The volume per atom of Cr4AlGaC2 (P-6m2) should come to 10.97 Å³, within 0.01 Å³. I search over the biaxial strain in the (0001) plane, with PBE in VASP. My choice is limited to -1, -0.5, 0, +0.5 and +1 %.

I begin with 0 % and get 11.11 Å³. The value so far is too high. Since stretching a crystal usually gives it more volume, I moved to -0.5 %, which gave 11.04 Å³. Drawing a straight line through the last two results, I expect the target at about -1.00 %. At -1 %, the nearest setting, the result is 10.97 Å³. That meets the target of 10.97 Å³, and I end the search.

Below are all runs, in the order in which I ran them.

```
strain (%),volume per atom (Å³)
0,11.11
-0.5,11.04
-1,10.97
```